### Finding the share of Zn replaced by Cd at which Zn5Te2Se2S (Cm) has the desired volume per atom

For Zn5Te2Se2S (Cm), the share of Zn replaced by Cd is sought at which the volume per atom equals 26.564 Å³ to within 0.300 Å³. The calculations use PBE in CP2K. The available settings are limited to 0, 20, 60, 80 and 100 %, and no runs can be made at other values.

The first run, at 100 %, gives 31.643 Å³. The first value, obtained at the extreme setting, exceeds the target. Only one side is left open, and the next run, with 80 %, gives 30.179 Å³.

The last two runs, joined by a straight line, point to about 31 %. At 20 %, the nearest setting available, the result is 26.535 Å³. This agrees with the target of 26.564 Å³ within the tolerance. The search stops.